The task is to find the biaxial strain in the (001) plane at which HfTi3C2N2 (Pmmm) has a strain normal to the plane of 0.3 %, to within 0.1 %. The calculations use MACE-MPA-0 in MACE 0.3.16. For this question, results exist at -1, -0.5, +0.5 and +1 % only.

The first run, at +1 %, gives −0.6 %.

The value so far is too low. Since a crystal that is stretched in a plane usually gets thinner across it, the next setting to try is −0.5 %, which gives 0.3 %. The value is within the tolerance, which completes the search after two runs.